### Finding the right biaxial strain in the (100) plane for a chosen density in BaSr2Ru3O9 (P4/mmm)

At which biaxial strain in the (100) plane does the density of BaSr2Ru3O9 (P4/mmm) reach 6.62 g/cm³, give or take 0.01 g/cm³? Calculations with MACE-MPA-0 in MACE 0.3.16 can answer that. Results can be obtained for -1.6, -0.8, 0 and +0.8 % and nothing in between.

To begin with, a run at 0 % gives 6.53 g/cm³. With the current value too low, we can use a simple physical fact. Stretching a crystal usually lowers its density. Following this, the search moves to −1.6 % and obtains 6.62 g/cm³. This is close enough to the target of 6.62 g/cm³, and the search stops.